Runs with MACE-MPA-0+D3(BJ) in MACE determine at which biaxial strain in the (0001) plane the mean nearest-neighbour distance of Al4Se3S (P3m1) comes to 2.418 Å, within 0.001 Å. Calculations can be run at 0, +0.8, +1.6 and +2.4 % only.

Starting at +2.4 % gives 2.432 Å.

The value so far is too high. Since stretching a crystal usually moves its atoms apart, the next run uses +0.8 %, which gives 2.418 Å.

The result is within the tolerance, and the search stops.